## The biaxial strain in the (100) plane at which Fe3NiB4 (Pmn2_1) reaches a target density

For Fe3NiB4 (Pmn2_1), we search for the biaxial strain in the (100) plane that gives a density of 6.95 g/cm³ within 0.01 g/cm³. The calculations use SevenNet-0 in SevenNet. The available settings are 0, +0.75, +1.5 and +2.25 %, and no others.

The first run, at 0 %, gives 7.04 g/cm³.

The current result is too high. It is known that stretching a crystal usually lowers its density. The search accordingly steps to +0.75 %, where the value becomes 6.99 g/cm³.

A straight line through the two latest results crosses the target near +1.35 %. We therefore calculate at +1.5 %, the nearest setting, and get 6.95 g/cm³.

With this value inside the tolerance, no further run is needed.